We determine the strain along [010] under uniaxial stress at which the volume per atom of Pt6Si5 (P2_1/m) reaches 14.983 Å³ within 0.007 Å³, using PBEsol calculations in VASP 6.6.1. Runs are available at -3, -2, -1 and 0 % and at no intermediate values.

A first calculation at -2 % returns 15.034 Å³.
At this stage the result is too high. It is known that stretching a crystal usually gives it more volume. The search therefore moves to -3 %, which yields 14.987 Å³.
Since this matches the target of 14.983 Å³ within the tolerance, no further runs are needed.